### The minimum direct gap across crystals that contain zinc: a search for a set value

Among 11 crystals that contain zinc, one with a minimum direct gap of 2.54 eV to within 0.10 eV is sought. Candidates are calculated one after another, using PBE in CP2K. Earlier calculations give the following values of formation energy for the candidates.

```
candidate           formation energy (eV/atom)
Zn3GaInO6 (R3m)                          -1.53
Mg2Zn3O5 (C2/m)                          -1.78
ZnCd3Se2S2 (Pm)                          -0.66
MgZn2O3 (Imm2)                           -1.79
ZnIn2O4 (R3m)                            -1.42
Zn3TeSeS (P3m1)                          -0.67
ZnWO4 (F-43m)                            -2.01
CaZnGe2O6 (P4/mmm)                       -1.49
Sc2ZnO4 (spinel)                         -2.92
TiZnCu2Se4 (I-42m)                       -0.61
Mg3Zn4O7 (R3m)                           -1.85
```

For crystals that contain zinc, earlier results indicate that the minimum direct gap is mostly smaller where the formation energy is higher. This trend is used to select the next candidate.

The first candidate is ZnCd3Se2S2, with a calculated minimum direct gap of 0.58 eV. This is below the target, so a crystal with a lower formation energy is taken next: Zn3GaInO6, with a formation energy of -1.53 eV/atom. It gives 0.91 eV. As the result lies below the target, ZnWO4 is chosen next for its lower formation energy of -2.01 eV/atom. It yields 5.11 eV. The last two results, taken on a straight line, reach the target at a formation energy of approximately -1.72 eV/atom. The candidate closest to this value is Mg2Zn3O5 (-1.78 eV/atom), for which the result is 2.61 eV. With this result the target of 2.54 eV is met within the tolerance, and the search among the crystals ends here.